Crystals that contain nitrogen: locating a crystal with a prescribed volume per atom

From 13 crystals that contain nitrogen, a crystal with a volume per atom of 13.453 Å³, within 0.500 Å³, was sought. Each candidate was calculated individually with PBE+D3 in SIESTA.

The search was guided by the known mean atomic mass of each candidate, given in the table below.

\begin{tabular}{lrr}
\hline
candidate & structure & mean atomic mass (u) \\
\hline
AlIn2N3 & P3m1 & 49.77 \\
AlGaIn2N4 & Pm & 47.80 \\
Mg3SiSn2N6 & P31m & 35.21 \\
Ca3SbN & Pm-3m & 51.20 \\
AlGa5N6 & Cm & 38.30 \\
ZnSiN2 & Pna2\_1 & 30.37 \\
AlN & wurtzite & 20.49 \\
AlBPN & P-6m2 & 20.69 \\
Mg3CdI2N2 & Cmm2 & 58.39 \\
BaSrH3NO6 & P-6 & 28.16 \\
B2PN & Cm & 16.65 \\
NaNO3 & R-3c & 17.00 \\
CuH4C5SN3 & P2\_1 & 14.41 \\
\hline
\end{tabular}

The choice was guided by earlier results for crystals that contain nitrogen, in which a higher mean atomic mass mostly went with a larger volume per atom.

The initial candidate, ZnSiN2, gave a volume per atom of 10.413 Å³.

The next candidate, AlGa5N6, was chosen for its higher mean atomic mass of 38.30 u, because the previous value was too low. It gave 11.500 Å³.

Fitting a straight line to the last two points gave a mean atomic mass of roughly 52.55 u for the target. The candidate nearest to this, Ca3SbN (51.20 u), gave 22.380 Å³.

Since the value exceeded the target, the next candidate had a lower mean atomic mass. This was AlGaIn2N4 (47.80 u), which gave 13.473 Å³.

This matched the target of 13.453 Å³ within the tolerance, so this crystal was the one being looked for.